# Looking through crystals of space group P1 for a wanted volume per atom

The task is to pick out, from 11 crystals of space group P1, a crystal whose volume per atom is 19.248 Å³ within 0.700 Å³. Candidates are run one after another with r2SCAN+D3(BJ) in the unnamed plane-wave code. The table gives the mean atomic mass of every candidate, already known before the search.

```
candidate	mean atomic mass (u)
Zr4Se3S5	64
Ge3SnSe2S6	57
AlGaB10As2N10	21
ZnGa2CdCu2S6	53
Zn4SiGe3N8	39
ZrSeS	67
AlGa3Te10	108
Ti3Te4S2	80
Ga6In6Sb9As2P	99
MgZnCd2TeSe3	85
GeSnSeS3	61
```

Earlier results for crystals of space group P1 show that those with a higher mean atomic mass mostly have a larger volume per atom. Used this to choose the next candidate. First candidate: Zn4SiGe3N8, volume per atom 11.534 Å³. Since the last result is too low, tried ZrSeS (a higher mean atomic mass, 67 u) and got 24.234 Å³. Linear estimate from the last two results: target near a mean atomic mass of 56 u. Closest remaining candidate is Ge3SnSe2S6 (57 u). Result: 25.375 Å³. The result for Ge3SnSe2S6 runs counter to the rule and away from the target, which shows the mean atomic mass is not all that matters. The search goes on. Since the last result is too high, tried ZnGa2CdCu2S6 (a lower mean atomic mass, 53 u) and got 19.475 Å³. This crystal meets the target of 19.248 Å³. Search ended after four runs.